I search for the strain along [0001] under uniaxial stress that gives AlInO3 (P6_3/mmc) a uniaxial stress of 1.13 GPa (tolerance 0.20 GPa), calculating with PBEsol in VASP. Runs are possible at -1, -0.5, +0.5 and +1 % only, so I have to work with those points.

The first setting I try is -0.5 %. Result: -1.16 GPa. The last result is too low, and more stretching needs more tensile stress. I therefore chose +0.5 % as the next setting. Result: 1.16 GPa. That is inside the tolerance, and I need no further runs. From interpolation between the runs, 1.13 GPa itself would fall at about +0.487 %.